For HfSiO4 (I4_1/amd), the goal is a maximum zone-centre phonon frequency without LO shift of 988.6 cm⁻¹, with a tolerance of 0.6 cm⁻¹. The setting to vary is the strain along [100] under uniaxial stress, and each run is a PET-MAD-S 1.6 calculation in UPET. The available runs cover 0, +1.2, +2.4 and +3.6 % and nothing in between.

The search opens at 0 %, where the result is 999.8 cm⁻¹.

The search began at one boundary of the settings, where the value proved too high. Moving to the only side left, it tries +2.4 % and finds 988.8 cm⁻¹.

The value meets the target of 988.6 cm⁻¹ within the tolerance. The search is complete after two runs.